Question: at which share of Ge replaced by Hf does the mean nearest-neighbour distance of Ge2Se3S (single layer) reach 2.607 Å, within 0.005 Å? Answered by calculations with PBE in VASP 6.6.1. Settings that can be run are limited to 0, 25, 50, 75 and 100 %.

Starting at 50 %, the result is 2.573 Å. The value is below the target, and the direction is not yet known. Second run at 100 % gives 2.628 Å.

A straight line through the last two runs reaches the target at about 81 %. Nearest available setting 75 %: 2.604 Å. The target was 2.607 Å, and this result is within tolerance. Done.

Each of the runs above appears in the following table, earliest first.

| share replaced (%) | mean nearest-neighbour distance (Å) |
|---|---|
| 50 | 2.573 |
| 100 | 2.628 |
| 75 | 2.604 |